For WMoS4 (single layer), the biaxial strain in its plane is varied until the electron affinity comes to 4.27 eV, within 0.01 eV. The calculations use r2SCAN in VASP. Structure relaxation was done separately, with PBE, before these calculations. The available settings are -1, -0.5, 0, +0.5 and +1 %, and runs at any other setting are not possible.

Run 1, at 0 %: 4.19 eV. Since one run cannot show the direction, and the value is below the target, the next run is at +0.5 %. It yields 4.27 eV. This matches the target within tolerance. Two runs in total.